**Selection by mean nearest-neighbour distance within crystals of space group R-3c that contain bismuth**

Which of 11 crystals of space group R-3c that contain bismuth has a mean nearest-neighbour distance of 2.8195 Å, to within 0.0300 Å? To answer this, candidates are calculated one after another with PBEsol, using VASP.

The table below gives the known mean atomic mass for every candidate.

| candidate | mean atomic mass (u) |
|---|---|
| TiBiO3 | 61.0 |
| LiBiO3 | 52.8 |
| Pd2RuBi3 | 156.8 |
| LiBiSe3 | 90.6 |
| GaBiO3 | 65.3 |
| LiBiS3 | 62.4 |
| AlBiO3 | 56.8 |
| NiBiO3 | 63.1 |
| AlBiSe3 | 94.6 |
| Pd2PtBi3 | 172.5 |
| KBiO3 | 59.2 |

For crystals of space group R-3c that contain bismuth, a higher mean atomic mass has mostly been accompanied by a larger mean nearest-neighbour distance in earlier results. This relation is used to direct the search.

The search started from AlBiO3, for which the calculated mean nearest-neighbour distance is 2.0029 Å. The result lies below the target. Accordingly, Pd2RuBi3 was selected, whose mean atomic mass of 156.8 u is higher. Its calculation yielded 2.7523 Å. Joining the last two results by a straight line gives a mean atomic mass of about 165.8 u for the target. Among those left, Pd2PtBi3 (172.5 u) is nearest, and its result was 2.8095 Å. The result matches the target of 2.8195 Å, so this is the crystal that was looked for.